## Matching a required elastic constant C33 within crystals of space group P3

The task is to find which of 10 crystals of space group P3 has an elastic constant C33 of 132 GPa, within 10 GPa. We calculate the elastic constant C33 one candidate at a time with MACE-MPA-0 in MACE 0.3.16. For each candidate, the volume per atom is known from earlier calculations and appears in the following table.

\begin{tabular}{lr}
\hline
candidate & volume per atom (Å³) \\
\hline
Si9Sn2C & 20.46 \\
SrLi2MgAsPO8 & 11.60 \\
Na6S5O & 22.65 \\
Tl2SnBiAsS6 & 27.93 \\
Hf3Ru3BiAs2 & 17.59 \\
Si9SnC2 & 17.55 \\
Ta2RuN3 & 11.00 \\
Ta2VN3 & 10.73 \\
Ta2WN3 & 11.02 \\
Na2SnBiAsS6 & 24.65 \\
\hline
\end{tabular}

The choice draws on earlier results for crystals of space group P3: where the volume per atom is larger, the elastic constant C33 is mostly lower.

1. We start with Na2SnBiAsS6, which gives 36 GPa.
2. Too low. The next choice is Na6S5O, with a smaller volume per atom of 22.65 Å³, and it returns 51 GPa.
3. Fitting a straight line to the last two points gives a volume per atom of roughly 11.85 Å³. Of the remaining crystals, SrLi2MgAsPO8 comes closest at 11.60 Å³. It yields 149 GPa.
4. Above target. Next comes Si9SnC2, with a larger volume per atom (17.55 Å³), and the result is 136 GPa.

This crystal meets the target of 132 GPa, so the search ends after four runs.